### Crystals of three elements screened by minimum direct gap

With LDA in VASP, 12 crystals of three elements are calculated one at a time until a minimum direct gap within 0.200 eV of 3.269 eV is found. Geometries were taken from a prior relaxation with PBEsol.

For each candidate the mean atomic mass is known in advance. The table gives these values.

| candidate | mean atomic mass (u) |
|---|---|
| AgNbO3 (cubic perovskite) | 49.75 |
| ScGaN2 (P-4m2) | 35.67 |
| ZrSiO4 (P4/nbm) | 30.55 |
| TaTlO3 (Pbcm) | 86.67 |
| AlBO3 (R-3c) | 17.16 |
| SrCdF4 (R-3m) | 46.00 |
| LuGaO3 (R3) | 58.54 |
| Sc4InN5 (I4/m) | 36.47 |
| Al2InAs3 (C222) | 65.59 |
| Si2GeO6 (C2) | 24.98 |
| Ba2Hf7S16 (R-3) | 81.48 |
| Cd2SnO4 (Pbam) | 58.22 |

Earlier results for crystals of three elements show that those with a higher mean atomic mass mostly have a smaller minimum direct gap. This guides the choice of candidates. The calculation of ScGaN2, as first candidate, yields 2.795 eV. Since the value lies below the target, ZrSiO4 is chosen for its lower mean atomic mass of 30.55 u. Its result is 3.464 eV. ZrSiO4 meets the target of 3.269 eV with 3.464 eV, after two runs.